### Dependence of the density of ScInN2 (C2/m) on share of In replaced by Al

For ScInN2 (C2/m), the share of In replaced by Al that gives a density of 4.453 g/cm³ within 0.200 g/cm³ is determined with PET-OMat-S, using UPET 0.3.1. The available settings are limited to 0, 33.3, 66.7 and 100 %.

A first run is made at 100 % and gives 4.096 g/cm³.

The first run was made at one end of the available settings, and its value was too low. Only settings on one side remain, so 66.7 % was run next. It gave 4.950 g/cm³. Between the adjacent settings 66.7 % and 100 % the result passes 4.453 g/cm³, but neither run is within the tolerance. The search therefore ends with no setting found. 4.096 g/cm³, for 100 %, is the closest value, and a straight line between the two results reaches 4.453 g/cm³ at about 86 %.